The question is at which biaxial strain in the (001) plane the in-plane stress of Pd8Mo (I4/mmm) reaches -1.209 GPa, within 0.200 GPa. I answer it with MEAM calculations in LAMMPS 22 Jul 2025. The settings open to me are -1.5, -0.75, +0.75 and +1.5 %. Nothing in between can be run.

The first run, at +0.75 %, gives 1.088 GPa. Status: the value is too high. From physics, more stretching needs more tensile stress. I therefore ran -1.5 % next, which returned -2.724 GPa. From the last two runs, a linear estimate points to about -0.61 %, so I chose -0.75 % as the nearest available setting. It gives -1.273 GPa. That meets the target within tolerance. I ended the search after three runs.